The aim was to find, among 8 crystals of space group P-1, one whose formation energy is -0.44 eV/atom to within 0.08 eV/atom. I used PBEsol in GPAW 26.7.0 and calculated one candidate at a time.

The table below lists the mean nearest-neighbour distance of each candidate, taken from earlier calculations.

```
candidate     mean nearest-neighbour distance (Å)
RbAuIBr2                                   2.7211
Na4SiO4                                    1.9528
Zr2HfSnO8                                  2.0757
PbBiP12                                    2.3526
W3Mo                                       2.7239
ZrHfPb4                                    3.0611
Hf4ZnAlGa5Ag                               2.7305
AgSnF6                                     1.9944
```

For crystals of space group P-1, earlier results indicate that a larger mean nearest-neighbour distance mostly goes with a higher formation energy, and I chose the candidates with this in mind.

My first calculation was for ZrHfPb4. The result is -0.06 eV/atom.

Too high, so I looked for a smaller mean nearest-neighbour distance and took Hf4ZnAlGa5Ag (2.7305 Å). The result is -0.40 eV/atom.

This crystal meets the target of -0.44 eV/atom, and I ended the search here.